**Ti3Al (P6_3/mmc): setting the volume per atom by strain along [0001] under uniaxial stress**

For Ti3Al (P6_3/mmc), the strain along [0001] under uniaxial stress is varied until the volume per atom reaches 16.64 Å³, within 0.01 Å³. Each value comes from r2SCAN in VASP 6.6.1. Runs are restricted to -0.5, 0, +0.5 and +1 %, and no other settings can be requested.

A first run at +0.5 % yields 16.61 Å³. The current result is too low, and stretching a crystal usually gives it more volume. The search therefore moves to +1 % and obtains 16.64 Å³. This meets the target of 16.64 Å³ within tolerance, and the search ends after two runs in total.